At which biaxial strain in the (0001) plane does the strain normal to the plane of Os (hcp) reach -0.41 %, within 0.08 %? We answer this with optB86b-vdW calculations in VASP. Our choice is restricted to -1.6, -0.8, +0.8 and +1.6 %, because these are the only settings at which a run can be done.

We begin with +1.6 %, which gives -0.86 %.

The value so far is too low. Since a crystal that is stretched in a plane usually gets thinner across it, the next run uses +0.8 %, which gives -0.42 %.

That is within the tolerance, and the search ends here.